Among 14 carbon-doped crystals that contain nitrogen, which one has a substitution energy of 3.5 eV, within 0.1 eV? To answer this, we calculate the substitution energy with SevenNet-0 in SevenNet 0.13.0, one candidate after another.

We begin with known results. Earlier calculations provide the change in volume per atom of each candidate, as listed below.

| candidate | crystal structure | defect | change in volume (%) |
|---|---|---|---|
| Li3N | P6/mmm | C-doped, cell of 32 atoms | 3.07 |
| TiN | NiAs type | C-doped, cell of 36 atoms | 0.15 |
| Sc4AlN5 | R-3m | C-doped, cell of 40 atoms | 0.74 |
| Ge5SnN8 | R-3m | C-doped, cell of 28 atoms | 0.58 |
| YScInN3 | I4mm | C-doped, cell of 30 atoms | 0.15 |
| ZrN | rock salt | C-doped, cell of 32 atoms | 0.47 |
| Zr3Ge3N8 | R3 | C-doped, cell of 28 atoms | -0.09 |
| AlGaIn5N7 | R3m | C-doped, cell of 42 atoms | 0.52 |
| ScIn3N4 | P-43m | C-doped, cell of 32 atoms | 0.79 |
| HfTaN2 | P-6m2 | C-doped, cell of 36 atoms | 0.39 |
| TaNb2N3 | P-6m2 | C-doped, cell of 24 atoms | 0.51 |
| Sr2NCl | R-3m | C-doped, +1% biaxial strain in the (0001) plane, cell of 28 atoms | 0.47 |
| HfTi4N5 | R-3m | C-doped, cell of 40 atoms | 0.41 |
| TaNb3N4 | P-6m2 | C-doped, cell of 32 atoms | -0.13 |

The choice is guided by a trend. For carbon-doped crystals that contain nitrogen, those with a larger change in volume per atom mostly show a higher substitution energy.

The first candidate is C-doped YScInN3. Its substitution energy comes out as 1.7 eV.

Too low. We move to a larger change in volume per atom and select C-doped ScIn3N4, with 0.79 %. There the value is 2.7 eV.

The result lies below the target. We therefore turn to a crystal with a larger change in volume per atom: C-doped Li3N, at 3.07 %. Its value is 3.5 eV.

The search is complete after three runs. This is the crystal sought.